## Searching crystals of space group P6_3/mmc for a target maximum atomic spin moment

The question is which of 13 crystals of space group P6_3/mmc has a maximum atomic spin moment of 1.7 μB, within 0.2 μB. I calculated candidates one at a time using PBE+U in VASP 6.6.1. The volume per atom of each candidate is already known from earlier calculations, and I list it in the table below.

| candidate | volume per atom (Å³) |
|---|---|
| GaInCo4O7 | 12.2 |
| Ni2CuAgO4 | 11.5 |
| GaCd4FeO7 | 14.4 |
| EuZn5Ga | 18.3 |
| Rb3MnCo2F9 | 15.8 |
| KNa3GdPb6 | 33.0 |
| EuAl2In2Pt4 | 20.1 |
| Cs3MnCo2F9 | 16.9 |
| KMnBO3 | 12.3 |
| CsRb2Fe2F9 | 18.3 |
| CaEu2Al3Ge3 | 24.1 |
| GdCo6Ni3As5 | 14.2 |
| K3MnCo2F9 | 15.2 |

Among crystals of space group P6_3/mmc, a larger volume per atom has mostly gone with a larger maximum atomic spin moment in earlier results, so I let that guide which candidate to try.

1. I began with GdCo6Ni3As5 and got 6.9 μB.
2. Too high. I moved to GaInCo4O7, whose volume per atom is smaller at 12.2 Å³, and got 2.7 μB.
3. Drawing a straight line through the last two results points to a volume per atom near 11.7 Å³. I ran Ni2CuAgO4, with 11.5 Å³, and got 1.6 μB.

That matches the target of 1.7 μB within the tolerance, so this crystal is the one, found after three runs.